Which of 9 crystals that contain tin has an elastic constant C33 of 444.52 GPa, within 10.00 GPa? To find out, the elastic constant C33 is calculated with PET-OMAD-S+D3(BJ) in UPET 0.3.1 for one candidate at a time. The following table gives the volume per atom for each candidate. All values come from earlier calculations.

| candidate | volume per atom (Å³) |
|---|---|
| Mg2SiSnN4 (I-4) | 11.990 |
| SnO2 (P4_2/mnm) | 12.013 |
| Sn3N4 (P6_3/m) | 16.300 |
| Si4SnC5 (P3m1) | 11.197 |
| MgSnN2 (I-42d) | 13.650 |
| Si5SnC6 (P31m) | 10.938 |
| Si2SnC3 (P3m1) | 11.909 |
| Mg4Si3SnN8 (P3m1) | 11.334 |
| Ge3Sn3N8 (P-6) | 13.686 |

For crystals that contain tin, earlier results indicate that the elastic constant C33 is mostly lower where the volume per atom is larger. The choice of candidates follows this trend. Our first calculation is for Si4SnC5, and the result is 499.75 GPa. To bring the value down, the next candidate is Si2SnC3, with a larger volume per atom, namely 11.909 Å³. Its result is 442.00 GPa. With this value inside the tolerance, the search is complete after two runs, and this crystal is the one sought.